# Selecting a crystal by band gap from crystals that contain calcium

Candidates come from a set of 11 crystals that contain calcium, and optB88-vdW calculations in VASP give the band gap of each in turn until one reaches 1.7 eV, within 0.1 eV. For each candidate, earlier calculations supply the formation energy, shown in the table that follows.

```
candidate           formation energy (eV/atom)
CaAl2Ge2 (P-3m1)                         −0.49
CaPbB4C4 (I422)                          −0.08
CaAl2Si2 (P-3m1)                         −0.38
CaBe2P2 (P-3m1)                          −0.86
Ca2AuAs (Heusler)                        −1.11
CaTiO3 (R3c)                             −3.50
Ca3GaO (Pm-3m)                           −1.58
CaAlSiH (P3m1)                           −0.49
CaAl2Ga2 (P-3m1)                         −0.27
CaMg3 (Fm-3m)                            −0.07
Ca2GaSbO6 (P4/mmm)                       −2.40
```

For crystals that contain calcium, earlier results indicate that the formation energy and the band gap mostly move in opposite directions. The search therefore picks candidates by their formation energy.

The search begins with CaAlSiH. Its band gap comes out at 0.5 eV. The result lies below the target. We move to a lower formation energy and take Ca2GaSbO6 (−2.40 eV/atom), which yields 1.0 eV. Since the value is too low, the next choice is CaTiO3, with a lower formation energy of −3.50 eV/atom. The calculation returns 2.8 eV. After three runs, the search stops without a crystal that meets the target of 1.7 eV. The trend in the results and the guiding rule point to formation energy between −3.50 eV/atom and −2.40 eV/atom. No remaining candidate lies in that interval. Ca2GaSbO6 comes closest, with 1.0 eV.